Searching crystals that contain indium for a crystal with the formation energy I need

The aim is to find, among 12 crystals that contain indium, a crystal whose formation energy is -2.7551 eV/atom to within 0.0800 eV/atom. Each candidate is calculated in turn with r2SCAN using the unnamed code. From earlier calculations, the volume per atom of each candidate is already known:

```
candidate      structure  volume per atom (Å³)
InS             wurtzite                  27.6
Y3AlInN5            Imm2                  13.2
ScGaIn2O6          P-6m2                  12.2
LiInSnO4          Pmc2_1                  12.1
Na12In2CuAgO8       Amm2                  17.7
GaInTe3              R32                  30.4
Mg2AlInO5       P6_3/mmc                  11.3
In5Sb3As2           Imm2                  32.4
Ga3InAs4           P-43m                  24.1
AlGaInN3            P3m1                  12.4
GaIn2P3             Imm2                  23.8
AlGaInSb2P        C222_1                  27.8
```

In earlier results for crystals that contain indium, those with a larger volume per atom have mostly had a higher formation energy as well, and this guides the choice here. Starting with InS, the calculation gives -0.4142 eV/atom. That is too high, so the next candidate should have a volume per atom that is smaller: Mg2AlInO5, with 11.3 Å³. It gives -2.7214 eV/atom. That matches the target of -2.7551 eV/atom, and the search ends after two runs.